Our target is a band gap of 4.13 eV for BN (zinc blende), within 0.02 eV, and the setting to vary is the biaxial strain in the (110) plane. Each run is a WC calculation in GPAW. Any answer has to come from a short list, since runs are available at -3, -2, -1 and 0 % and nowhere in between.

We begin at −1 %, which yields 4.25 eV.

Too high, then. Since one result says nothing about the direction of change, a further run follows at −2 %, producing 4.13 eV. The result is within the tolerance, so the search finishes after two runs.